For Ta3Si2Ge4 (C222), the question is which share of Ta replaced by Hf gives a lattice parameter b of 8.6000 Å, with a tolerance of 0.0100 Å. The runs use PBEsol in GPAW. Calculations are available only at 0, 33.3, 66.7 and 100 %.

A first run at 100 % yields 8.6827 Å.

The search began at the end of the range of settings, where the result came out too high. This leaves settings on one side only. With 33.3 % the calculation gives 8.5237 Å.

The last two runs, joined by a straight line, point to about 65 %. The nearest setting on offer is 66.7 %. It gives 8.5974 Å.

Since the value is now within the tolerance, no further runs are needed. The search took three runs in all.